**Mean nearest-neighbour distance of SrBrF (P4/nmm) as a function of strain along [110] under uniaxial stress**

For SrBrF (P4/nmm), the strain along [110] under uniaxial stress is sought at which the mean nearest-neighbour distance equals 2.7519 Å within 0.0010 Å. All runs use r2SCAN in GPAW 26.7.0. Of all possible settings, only -3, -2, -1 and 0 % are covered by calculations.

At -1 %, the starting point, the result is 2.7414 Å. So far the result is too low, and stretching a crystal usually moves its atoms apart. The search therefore moves to 0 %, which gives 2.7515 Å. The search is complete after two runs, since the result lies within the tolerance.